Which of the crystals that contain indium has the maximum zone-centre phonon frequency without LO shift we want

We look for a crystal with a maximum zone-centre phonon frequency without LO shift of 195.60 cm⁻¹, within 20.00 cm⁻¹, among 10 crystals that contain indium, calculating one candidate after another with PET-MAD-S 1.6 in UPET. The table that follows sets out the volume per atom for each candidate, taken from earlier calculations.

```
candidate	volume per atom (Å³)
GaIn3P4 (I-43m)	19.68
ScGa2In3N6 (C2)	11.32
In2SbP (R3m)	30.11
Ga3InSb2P2 (R3m)	25.88
KIn3Sb2Te2 (P-4m2)	39.50
InAlSb2 (P-4m2)	32.13
InAgSe2 (I-42d)	27.99
InPd4Ge (P-6m2)	15.84
VInS2O2 (Cmmm)	15.19
BaZrIn6 (P4/mmm)	26.07
```

Previous results for crystals that contain indium suggest a useful rule: where the volume per atom is larger, the maximum zone-centre phonon frequency without LO shift is mostly lower. The search makes use of this.

First up is InPd4Ge: its maximum zone-centre phonon frequency without LO shift comes out at 231.25 cm⁻¹.

Too high, so we turn to a larger volume per atom, choosing GaIn3P4 (19.68 Å³), which gives 315.29 cm⁻¹.

Here the rule of thumb fails: the value for GaIn3P4 moves away from the target, so the volume per atom cannot be all that matters. The search carries on. Since the value is above the target, a crystal with a larger volume per atom comes next. Ga3InSb2P2, whose volume per atom is 25.88 Å³, yields 349.42 cm⁻¹.

The result for Ga3InSb2P2 is further from the target than before, against the rule of thumb, which means the volume per atom does not tell the whole story. The search goes on regardless. Since the value is above the target, a crystal with a larger volume per atom comes next. InAlSb2, whose volume per atom is 32.13 Å³, yields 307.04 cm⁻¹.

That is too high, so the next candidate should have a larger volume per atom: KIn3Sb2Te2, with 39.50 Å³. It gives 186.43 cm⁻¹.

With that result, the search has found its crystal, after five runs.